We want to know the pressure at which ZnBeGe2N4 (I-4) has a band gap of 4.81 eV, to within 0.01 eV. The runs below were done with HISS+SOC in the unnamed code. The crystal structures were relaxed beforehand with a different method, r2SCAN. Keep in mind that runs exist for 0, 1.5, 3 and 4.5 GPa only.

We start at 1.5 GPa, which gives 4.76 eV. This value is too low. With only one run we cannot tell in which direction to move, so we try 0 GPa next and get 4.71 eV. The last two runs, joined by a straight line, point to about 3.0 GPa. The nearest available setting is 3 GPa. It gives 4.82 eV. This is within the tolerance, so the search stops here.